**Determination of the biaxial strain in the (001) plane at which CeGd2O3 (I-4m2) attains a specified density**

For CeGd2O3 (I-4m2), the biaxial strain in the (001) plane is to be found at which the density equals 7.07 g/cm³ within 0.01 g/cm³. Runs are made with MACE-MPA-0 in MACE 0.3.16. Only the settings 0, +1, +2 and +3 % can be used for runs.

The first run, at 0 %, gives 7.13 g/cm³. The current value being too high, the next setting is taken on the side indicated by the fact that stretching a crystal usually lowers its density. At +2 %, 7.01 g/cm³ is found. A straight line through the last two runs reaches the target at about +1.0 %. The nearest available setting, +1 %, gives 7.07 g/cm³. The result agrees with the target, 7.07 g/cm³, to within the tolerance. The search is therefore stopped.